We have been determining, by calculation with PET-OMat-S+D3(BJ) in UPET, which biaxial strain in the (10-10) plane gives Se (P3_221) a volume per atom of 25.30 Å³ to within 0.03 Å³. Only the settings -1.6, -0.8, 0, +0.8 and +1.6 % were available for runs, and no values between them have been computed.

The search opened with a run at -1.6 %, which gave 25.01 Å³. Since stretching a crystal usually gives it more volume, and the value found so far was too low, the search shifted to -0.8 %, where the result was 25.15 Å³. A linear estimate from the latest two points places the target at roughly +0.06 %, and the run at the nearest setting, 0 %, returned 25.30 Å³. The result matches the target of 25.30 Å³ within the tolerance, and with three runs made the search was finished.